Calculations with LDA in FLEUR MaX-R8.1 search 11 crystals that contain hafnium for a band gap of 0.270 eV, within 0.020 eV. One candidate is calculated at a time. All structures were first relaxed with PBE+D3(BJ). The values were then calculated on these structures.

The mean atomic mass is already available for each candidate. It is shown in the table.

| candidate | mean atomic mass (u) |
|---|---|
| HfSe2 (Pa-3) | 112.14 |
| ZrHfTeSeS2 (Pm) | 90.07 |
| ZrHfVTe6 (P3m1) | 120.70 |
| HfSeS (C2/m) | 96.51 |
| ZrHf2S6 (C2/m) | 71.17 |
| HfSeS (P-3m1) | 96.51 |
| HfSeS (P2/m) | 96.51 |
| HfWSe2S2 (P3m1) | 97.40 |
| Hf5SeS9 (P3m1) | 84.00 |
| HfS3 (P2_1/m) | 68.67 |
| HfSnS4 (C2/m) | 70.91 |

Among crystals that contain hafnium, a higher mean atomic mass mostly goes with a smaller band gap, according to earlier results. The search made use of this.

1. The search starts with ZrHfVTe6. The result is 0.000 eV.
2. This lies below the target. A lower mean atomic mass is needed. HfSe2 has 112.14 u and gives 0.000 eV.
3. This is too low. A crystal with a lower mean atomic mass is next. This is HfSeS (C2/m), with a mean atomic mass of 96.51 u. It gives 0.253 eV.

The value for HfSeS (C2/m) is 0.253 eV, which meets the target of 0.270 eV. Three runs were needed.